The task is to find out at which biaxial strain in the (0001) plane the minimum direct gap of CaCN2 (R-3m) equals 6.399 eV, within 0.007 eV, using calculations with PBE0@PBE in GPAW 26.7.0. A different method, PBEsol, was used earlier to relax the crystal structures. One practical point before we go on: calculations can be done only at -1, -0.5, 0, +0.5 and +1 %.

For a start, we try 0 %, which gives 6.416 eV. That is too high, and one run alone does not tell us which way to go, so we make a second run at −0.5 %. It gives 6.447 eV.

A straight line through the last two runs reaches the target at about +0.27 %. The nearest setting available is +0.5 %, and it gives 6.380 eV. So the search ends without a match. The target, 6.399 eV, lies between the results of the neighbouring settings 0 % and +0.5 %, and neither is close enough. Of the two, 0 % comes closest with 6.416 eV. If we join the two results with a straight line, it crosses the target at about +0.24 %.